### Sr2HfTiO6 (Amm2): finding the right biaxial strain in the (100) plane for a target band gap

What biaxial strain in the (100) plane puts the band gap of Sr2HfTiO6 (Amm2) at 2.983 eV? Within 0.050 eV is good enough. We try settings one by one with r2SCAN in the unnamed plane-wave code. The choices are -3, -1.5, 0, +1.5 and +3 %. Those are the only settings we can run.

The first run is at 0 %, and it gives 3.141 eV. We're above the target. Which way to move? One run can't say. So we try +1.5 %, and get 3.337 eV.

The straight line through the last two results reaches the target near -1.2 %. So next is -1.5 %, the closest we have. That gives 2.884 eV. So the search ends without a match. The target is 2.983 eV. It sits between -1.5 % and 0 %. There is no setting between those two. The best we have is -1.5 %, which gives 2.884 eV. A linear estimate puts the target at about -0.9 %.